**Tuning the volume per atom of Al4GaAs3P2 (Imm2) by share of As replaced by Sb**

At which share of As replaced by Sb does the volume per atom of Al4GaAs3P2 (Imm2) reach 22.302 Å³, within 0.200 Å³? Calculations with r2SCAN in VASP answer this. The settings open to calculation are 0, 16.7, 66.7, 83.3 and 100 %, and no others.

The first run, at 83.3 %, gives 24.896 Å³. The result lies above the target, and a single run gives no direction. The run at 100 % gives 25.528 Å³.

Taking the last two runs as a straight line, the target falls at about 15 %. The closest setting available, 16.7 %, yields 22.432 Å³. This meets the target within the tolerance. The search ends after three runs.